Which of 9 films that contain zinc has a band gap of 1.85 eV, within 0.10 eV? Candidates are calculated one after another with r2SCAN in the unnamed code.

From previous calculations, the mean nearest-neighbour distance is available for each candidate. These values are given below.

\begin{tabular}{lrrr}
\hline
candidate & crystal structure & film & mean nearest-neighbour distance (Å) \\
\hline
Zn2SiO4(010) & Pbam & 14.0 Å & 1.834 \\
Ba2ZnAsN(010) & P2\_1/m & 8.3 Å & 2.244 \\
Ti2ZnSn(110) & Pmmm & 11.8 Å & 2.799 \\
Zn2CdTe3(100) & I-4m2 & 6.6 Å & 2.649 \\
MgZn4S5(11-20) & R3m & 7.8 Å & 2.285 \\
CaZnBiF(100) & P4/nmm & 6.3 Å & 2.463 \\
MgZn2Cd3O6(10-10) & P31m & 10.1 Å & 1.984 \\
MgZn3Cd2O6(10-10) & P31m & 5.1 Å & 1.938 \\
K4ZnP2(11-20) & R-3m & 8.5 Å & 2.761 \\
\hline
\end{tabular}

The choice is guided by a trend seen in earlier results for films that contain zinc: as the mean nearest-neighbour distance rises, the band gap mostly falls.

The first candidate is Ba2ZnAsN(010), with a band gap of 1.05 eV. The result is too low. MgZn2Cd3O6(10-10), whose mean nearest-neighbour distance is smaller at 1.984 Å, follows and gives 1.31 eV. Since the value is too low, Zn2SiO4(010) is calculated next for its smaller mean nearest-neighbour distance of 1.834 Å. The result is 2.60 eV. A linear estimate from the last two results places the target near a mean nearest-neighbour distance of 1.921 Å. The closest remaining candidate, MgZn3Cd2O6(10-10) at 1.938 Å, yields 1.79 eV. The crystal sought is thus identified after four runs.